The task is to find, among 14 films that contain silicon, one with an ionisation energy of 8.8 eV, give or take 0.2 eV. Candidates are calculated one by one with LDA in CP2K. The crystal structures had already been relaxed with PBE before these calculations were made.

Previous calculations supply the band gap of all the candidates, gathered in the table below.

```
candidate	crystal structure	film	band gap (eV)
CaAl2Si2(11-20)	P-3m1	4.2 Å	0.7
K2CdSiSe4(100)	I-4	7.5 Å	1.4
CaAl2SiPb(11-20)	P3m1	8.7 Å	0.2
Si15As2N18(0001)	–	7 Å, As at the surface	1.2
TiSiO4(010)	Cmmm	12.7 Å	1.0
SiO2(010)	Cc	4.4 Å	5.9
Si2GeC(010)	Cm	6.9 Å	0.3
Si3Ge3Sn2C2(010)	Cm	3.8 Å	0.8
MgSiO3(001)	C2/m	22.2 Å	2.4
TiSiC2(10-10)	P6_3mc	8.4 Å	0.6
Si3GeSn2(11-20)	P3m1	4.2 Å, H-capped	2.0
SiGe2Pb(010)	Cm	4.2 Å	0.4
Si3Ge2Sn(11-20)	P3m1	6.1 Å, H-capped	1.5
SiGe6(100)	C2/m	16.3 Å, H-capped	0.5
```

Earlier results for films that contain silicon show that those with a larger band gap mostly have a higher ionisation energy as well, which helps to guide the choice. For Si3Ge3Sn2C2(010), the first crystal calculated, the ionisation energy is 4.9 eV. Too low, so we turn to a larger band gap, choosing SiO2(010) (5.9 eV), which gives 8.7 eV. That settles it: this is the crystal that meets the target of 8.8 eV.